Search for the strain along [010] under uniaxial stress that gives Ge2N2O (Cmc2_1) a target volume per atom

Sought: the strain along [010] under uniaxial stress at which the volume per atom of Ge2N2O (Cmc2_1) reaches 13.99 Å³, within 0.02 Å³. This is answered by calculations with r2SCAN in the unnamed code. Only the settings -2, -1, 0, +1 and +2 % can be used for runs.

First, −2 % is tried, giving 13.59 Å³. So far the result is too low. It is known that stretching a crystal usually gives it more volume. The next setting was therefore 0 %, which gave 13.80 Å³.

A linear estimate from the last two runs puts the target near +1.8 %. The closest setting available is +2 %, which gives 13.99 Å³. This is within the tolerance of the target, and the search ends.

The runs are collected in the following table, in the order in which they were carried out.

| strain (%) | volume per atom (Å³) |
|---|---|
| −2 | 13.59 |
| 0 | 13.80 |
| 2 | 13.99 |